Selection of a crystal with a specified effective hole mass from crystals that contain arsenic

Among 10 crystals that contain arsenic, one with an effective hole mass of 0.35 mₑ, within 0.01 mₑ, was sought. The effective hole mass was calculated for one candidate at a time with the unnamed code at the r2SCAN level. For each candidate, the band gap was determined in earlier calculations. These values are listed in the following table.

| candidate | structure | band gap (eV) |
|---|---|---|
| AlGa2Sb2As | Imm2 | 0.994 |
| AlAs | zinc blende | 1.815 |
| Al3Ga5As4P4 | Cm | 1.681 |
| Al5GaIn2Sb4As4 | P1 | 0.372 |
| Ga3In2As2P3 | R3m | 0.588 |
| Ga2In4As3P3 | Cm | 0.634 |
| CaAlAsO | P6_3mc | 2.536 |
| Ga4SbAs2P | P-42m | 0.540 |
| Ga5AsP3N | Imm2 | 0.873 |
| Al3Ga3As4P2 | P1 | 1.785 |

The selection is guided by earlier results for crystals that contain arsenic, in which a larger band gap mostly went with a larger effective hole mass.

Ga4SbAs2P was calculated first, yielding an effective hole mass of 0.11 mₑ. The value falls short of the target. Accordingly, CaAlAsO, whose band gap is larger at 2.536 eV, was calculated next and yielded 0.35 mₑ. This crystal meets the tolerance and is recorded as the result of the search, which required two runs.